### Search among films that contain silicon for a wanted ionisation energy

Among 15 films that contain silicon, we looked for a crystal with an ionisation energy of 5.58 eV, within 0.20 eV. Each candidate was calculated separately with r2SCAN in VASP 6.6.1. Structural relaxation had been carried out earlier with PBEsol, and the relaxed structures were used as given. The band gap of each candidate was already known from earlier calculations and is listed below.

```
candidate         crystal structure                              film  band gap (eV)
Si3Sn2C(100)                   Imm2                            11.2 Å          0.208
Si3Ge2Sn(100)                  Imm2                   8.0 Å, H-capped          1.087
MoSi3C4(11-20)                 P3m1                             6.2 Å          0.195
SiGe7(001)                     C2/m                   8.0 Å, H-capped          1.427
SiGe5C6(10-10)                 P31m                            14.3 Å          0.378
Si3Br(111)                        –  9 Å, H-capped, Br at the surface          1.100
MgSiN2(11-20)                  P3m1                             6.2 Å          2.298
ZnSiO3(100)                    C2/m                            11.8 Å          2.019
SiGeSn(100)                    C2/m                  18.6 Å, H-capped          0.508
SiGeN2O(010)                     Cm                             8.9 Å          2.438
Si3GeSn2(010)                  Imm2                   8.3 Å, H-capped          0.884
SiGeO4(110)                  I4_1md                             8.6 Å          3.603
Si15Sb2N18(0001)                  –            7 Å, Sb at the surface          1.772
SiO2(0001)                   P3_121                             7.3 Å          4.234
Si3GeC2(100)                   Imm2                             6.4 Å          0.506
```

Earlier results for films that contain silicon showed that those with a larger band gap mostly had a higher ionisation energy, and this guided the choice of candidates.

The search began with SiO2(0001). Its ionisation energy was calculated as 8.86 eV.

That was too high, so a crystal with a smaller band gap came next: Si15Sb2N18(0001), whose band gap was 1.772 eV. It gave 5.44 eV.

The search ended with Si15Sb2N18(0001), whose result of 5.44 eV met the target. It had taken two runs.